Using PET-OMat-S in UPET, I searched for the pressure at which LaCoO3 (cubic perovskite) has a volume per atom of 11.324 Å³, within 0.020 Å³. The answer has to come from runs at 0, 1.5, 3 and 6 GPa, as I cannot run at any other setting.

The first run, at 3 GPa, gives 11.061 Å³.

The current value is too low. From physics, pressure lowers the volume per atom. The next setting is therefore 1.5 GPa, and there the value is 11.183 Å³.

A straight line through the last two runs reaches the target at about −0.2 GPa. The nearest setting available is 0 GPa, which gives 11.319 Å³.

That result lies close enough to the target of 11.324 Å³, and the search stops after three runs.